**How the pressure must be set to reach the wanted band gap in TaSbO5 (Cmcm)**

We seek the pressure at which TaSbO5 (Cmcm) has a band gap of 3.754 eV (tolerance 0.060 eV). The band gap is calculated with HSE06@PBE, using GPAW. Structural relaxation had been carried out beforehand with PBE. Calculations can only be run at the following settings: 0, 1.5, 3, 4.5 and 6 GPa.

The first run, at 0 GPa, gives 2.644 eV. Since the first run was already at an end of the range and came out too low, all remaining settings lie on one side. 1.5 GPa is next and gives 2.902 eV.

A straight line through the two latest results meets the target near 6.5 GPa, so the next run is at 6 GPa: 3.897 eV. The target lies between the results at 1.5 GPa and 6 GPa, so we try 4.5 GPa, in between. It gives 3.577 eV. The target of 3.754 eV falls between the results for 4.5 GPa and 6 GPa, which are adjacent settings, yet neither result is within the tolerance. We therefore report the closest, 6 GPa, at 3.897 eV. Linear interpolation between the two places the target at roughly 5.3 GPa.

The runs described above are collected in the following table, in the order they were performed.

```
pressure (GPa)  band gap (eV)
0                       2.644
1.5                     2.902
6                       3.897
4.5                     3.577
```